### The electron affinity across films that contain aluminium: locating a target value

We search 12 films that contain aluminium for one with an electron affinity of 3.88 eV within 0.03 eV, calculating electron affinity with PBE in GPAW for one candidate at a time. Structural relaxation was performed with r2SCAN before the property calculations. Earlier calculations give the band gap of each candidate:

```
candidate         crystal structure                   film  band gap (eV)
GaAlSb2(010)                 Pmc2_1                  7.5 Å            0.8
Al2GaAs3(010)                  Imm2                 12.2 Å            1.1
Al3AsPN(11-20)                 P3m1                  5.5 Å            0.7
AlGaIn2P4(010)                   Cm                 10.1 Å            1.2
AlGaBAs3(11-20)                P3m1                  7.7 Å            0.9
AlInP2(100)                  Pmn2_1                  8.0 Å            2.0
AlGa2N3(100)                   Imm2                  6.3 Å            2.0
AlGa2SbAs2(100)               I-4m2                  8.2 Å            0.8
Al2GaSb2As(010)                Imm2                 12.7 Å            0.5
Al2InAs3(11-20)                P3m1                  4.1 Å            1.9
Al2SbP(110)                       –  9 Å, P at the surface            0.8
AlGaInAs3(11-20)               P3m1                  6.2 Å            0.5
```

Candidates are ordered using a trend found earlier for films that contain aluminium, in which a larger band gap mostly goes with a smaller electron affinity.

1. Initial candidate: AlInP2(100), with 3.59 eV.
2. The last value lies below the target. Moving to a smaller band gap, AlGaIn2P4(010) (1.2 eV) is calculated, and 4.13 eV is obtained.
3. The next candidate, Al2InAs3(11-20), has a larger band gap of 1.9 eV, chosen because the last result was too high. Its result is 3.61 eV.

The search ends without a match. Based on the results so far and the rule guiding the search, the sought crystal should have a band gap between 1.2 eV and 1.9 eV, but none of the untried candidates falls in this range. The closest result is that of AlGaIn2P4(010), with 4.13 eV.